We search 11 sheets that contain niobium for a crystal with a work function of 5.892 eV, accepting deviations up to 0.040 eV. Each candidate is calculated separately with rVV10 in the unnamed plane-wave code. For each candidate, the mean nearest-neighbour distance is already known from previous calculations, as the table shows.

\begin{tabular}{lrr}
\hline
candidate & form & mean nearest-neighbour distance (Å) \\
\hline
NbWTe4 & 2 layers & 2.78 \\
NbW2S6 & single layer & 2.44 \\
Nb2PdSe2S4 & 2 layers & 2.46 \\
Nb3ReSe8 & 2 layers & 2.60 \\
Ta3NbS8 & 2 layers & 2.50 \\
TiNbSe & 2 layers & 2.70 \\
NbMoS4 & 2 layers & 2.45 \\
HfTaNb2S8 & single layer & 2.50 \\
Nb2W2MoS10 & single layer & 2.45 \\
NbS2 & 4 layers & 2.50 \\
TaNbPdSe6 & 2 layers & 2.57 \\
\hline
\end{tabular}

Among sheets that contain niobium, a larger mean nearest-neighbour distance has in earlier results mostly gone together with a smaller work function. The search uses this to decide which candidate to try.

1. We begin with Nb3ReSe8, and the calculation gives 5.462 eV.
2. This is too low, so the next candidate should have a smaller mean nearest-neighbour distance. We choose HfTaNb2S8, whose mean nearest-neighbour distance is 2.50 Å, and obtain 5.625 eV.
3. To raise the value toward the target, a crystal with a smaller mean nearest-neighbour distance is chosen next: NbW2S6, at 2.44 Å, which gives 5.904 eV.

Since the value falls inside the tolerance, the search ends here with this crystal as the one sought.